# ScAl2GaN4 (Pm): adjusting the biaxial strain in the (010) plane to obtain a set band gap

For ScAl2GaN4 (Pm), the biaxial strain in the (010) plane was varied to bring the band gap to 2.98 eV, within 0.03 eV. Each run was a PBEsol calculation in VASP 6.6.1. For this question, the available settings were 0, +1.5, +3 and +4.5 %, and each run used one of these values.

At +4.5 %, the first calculation gave 2.51 eV. With the first result too low at the outermost setting, only one direction was left to search. I then ran +3 %, and it gave 2.75 eV. A linear estimate from the last two runs put the target at about +1.6 %. The closest setting available was +1.5 %, and the run there gave 2.97 eV. This was within the tolerance of the target, so the search ended.

The runs were recorded in the table below in the same order as they were made.

| strain (%) | band gap (eV) |
|---|---|
| 4.5 | 2.51 |
| 3 | 2.75 |
| 1.5 | 2.97 |